The aim is a minimum direct gap of 1.07 eV for AlSb (wurtzite), within 0.01 eV, by changing the biaxial strain in the (0001) plane. Each setting was calculated with RPBE, using PySCF. The structures were not relaxed with the same method. That step had been done with PBE beforehand. One thing to be aware of is that the setting cannot be varied freely. Runs are possible at -0.5, 0, +0.5 and +1 % and at no other values.

A first run at 0 % gives 0.99 eV.

This is below the target. With only one point it is not clear in which direction to move, so I tried −0.5 % next, which gives 1.06 eV.

That is close enough to 1.07 eV, so no further runs were needed.